Of 10 crystals that contain indium, we looked for one with a minimum direct gap of 2.1 eV to within 0.1 eV, calculating the minimum direct gap with WC in FLEUR for one candidate at a time. Before these calculations, the crystal structures were relaxed with r2SCAN.

For guidance, the mean atomic mass was already available for every candidate, as listed.

| candidate | mean atomic mass (u) |
|---|---|
| YGa2InN4 (I-4) | 50 |
| Hf2InCuO6 (R3) | 63 |
| YIn4N5 (I4/m) | 62 |
| GaIn3N4 (R-3m) | 59 |
| Sc2Ga2InN5 (R3m) | 41 |
| InTlSe2 (R3m) | 119 |
| InCl (Cmcm) | 75 |
| ScGa2In3N6 (C2/m) | 51 |
| AlGaIn2O6 (P-6m2) | 42 |
| AlInAs2 (P-4m2) | 73 |

Among crystals that contain indium, earlier results had shown that the minimum direct gap was mostly smaller where the mean atomic mass was higher. We used this to pick candidates.

1. The search began with InCl, at 1.3 eV.
2. Too low: the next choice was YGa2InN4, whose mean atomic mass was lower at 50 u. The result was 1.5 eV.
3. The value fell short of the target, so we moved to a lower mean atomic mass and took Sc2Ga2InN5 (41 u), which gave 2.1 eV.

After three runs, Sc2Ga2InN5 gave 2.1 eV and met the target.